We search 14 crystals of space group Fm-3m that contain iron for a net spin moment per atom of 1.52 μB within 0.05 μB, running PBE in FLEUR MaX-R8.1 on one candidate after another.

Earlier calculations give the density of states near the Fermi level of each candidate, as listed below.

```json
[
  {"candidate": "FeCu3", "DOS within 0.2 eV of the Fermi level (states/eV per atom)": 0.58},
  {"candidate": "Fe3Pb", "DOS within 0.2 eV of the Fermi level (states/eV per atom)": 0.97},
  {"candidate": "Fe3Sn", "DOS within 0.2 eV of the Fermi level (states/eV per atom)": 0.89},
  {"candidate": "MnFeCo6", "DOS within 0.2 eV of the Fermi level (states/eV per atom)": 1.43},
  {"candidate": "Ba2FeMoO6", "DOS within 0.2 eV of the Fermi level (states/eV per atom)": 0.22},
  {"candidate": "GaFe3", "DOS within 0.2 eV of the Fermi level (states/eV per atom)": 0.94},
  {"candidate": "Fe3Co", "DOS within 0.2 eV of the Fermi level (states/eV per atom)": 0.55},
  {"candidate": "TaFe3", "DOS within 0.2 eV of the Fermi level (states/eV per atom)": 0.49},
  {"candidate": "MnFeNi6", "DOS within 0.2 eV of the Fermi level (states/eV per atom)": 0.74},
  {"candidate": "FeCu2H6", "DOS within 0.2 eV of the Fermi level (states/eV per atom)": 0.49},
  {"candidate": "MnFePt6", "DOS within 0.2 eV of the Fermi level (states/eV per atom)": 0.88},
  {"candidate": "AlFe3", "DOS within 0.2 eV of the Fermi level (states/eV per atom)": 0.89},
  {"candidate": "FePd3", "DOS within 0.2 eV of the Fermi level (states/eV per atom)": 0.67},
  {"candidate": "Fe3Si", "DOS within 0.2 eV of the Fermi level (states/eV per atom)": 0.76}
]
```

Earlier results for crystals of space group Fm-3m that contain iron show that a higher density of states near the Fermi level mostly goes with a larger net spin moment per atom. This guides the choice of the next candidate. The search begins with TaFe3. Its net spin moment per atom comes out at 1.26 μB. Below target. Next comes FeCu3, with a higher density of states near the Fermi level (0.58 states/eV per atom), and the result is 0.73 μB. Against expectation, FeCu3 shifts the result away from the target. We conclude that density of states near the Fermi level alone does not control it and continue. To raise the value, we pick a crystal with a higher density of states near the Fermi level, Fe3Pb at 0.97 states/eV per atom. It gives 1.74 μB. Above target. Next comes MnFePt6, with a lower density of states near the Fermi level (0.88 states/eV per atom), and the result is 1.10 μB. The straight line through the two latest results hits the target near a density of states near the Fermi level of 0.94 states/eV per atom. GaFe3, at 0.94 states/eV per atom, is the nearest remaining choice and returns 1.54 μB. That result matches the target within the tolerance, and this crystal is the one the search looks for.